Search for a target surface energy among films that contain tungsten

Which of 11 films that contain tungsten has a surface energy of 0.90 J/m², within 0.09 J/m²? To answer this, the surface energy is calculated for one candidate at a time with PET-OMat-S in UPET.

Known from earlier calculations, the mean nearest-neighbour distance of the candidates is as follows.

```
candidate        crystal structure    film  mean nearest-neighbour distance (Å)
WMoSi3Ge(010)                 Amm2   9.2 Å                                2.560
HfWN2O2(010)                    Pc  10.1 Å                                1.946
TiW2(110)                     C2/m   7.8 Å                                2.601
NbWMo(010)                    Fmm2   6.8 Å                                2.725
WSiC2(11-20)                  P3m1   7.8 Å                                1.895
W4Mo(100)                     C2/m  12.9 Å                                2.648
TaWMo(110)                    Fmm2   5.3 Å                                2.562
TaV2W3(010)                   Cmmm   6.7 Å                                2.661
W6Mo(110)                     C2/m   4.3 Å                                2.515
VWO4(010)                     Cmmm   3.4 Å                                1.988
Zr3Ru2WSi3(010)               Amm2  17.8 Å                                2.580
```

Earlier results for films that contain tungsten show that those with a larger mean nearest-neighbour distance mostly have a higher surface energy, and this guides the choice.

The first candidate is TiW2(110), with a calculated surface energy of 2.81 J/m². Because the last result is too high, HfWN2O2(010) is chosen next for its smaller mean nearest-neighbour distance, 1.946 Å. It yields 0.62 J/m². A straight line through the last two results places the target at a mean nearest-neighbour distance of about 2.030 Å. Of the remaining candidates, VWO4(010) comes closest (1.988 Å), and it gives 0.96 J/m². With this value inside the tolerance, the search is complete after three runs.